### Tuning the volume per atom of GeBi2Te2Se2 (R-3m) by pressure

At which pressure does GeBi2Te2Se2 (R-3m) have a volume per atom of 27.5 Å³, within 0.2 Å³? This is determined with r2SCAN calculations in VASP. The answer must come from runs at 0, 2, 4 and 6 GPa, since these are the only settings that can be computed.

At 6 GPa, the result is 25.7 Å³. Pressure lowers the volume per atom. As the value is too low, 2 GPa is the next setting to try. It gives 27.5 Å³. This is close enough to 27.5 Å³. The search is complete.